Using PET-OMat-S in UPET, we searched for the pressure giving a volume per atom of 11.72 Å³ for AlNi (CsCl type), to within 0.03 Å³. The search was limited to the settings for which runs were possible, namely 0, 2, 4 and 8 GPa.

We started at 2 GPa, which gave 11.87 Å³. The value was too high. Since pressure lowers the volume per atom, the next run used 4 GPa, which gave 11.73 Å³. It was within the tolerance, so the search stopped there.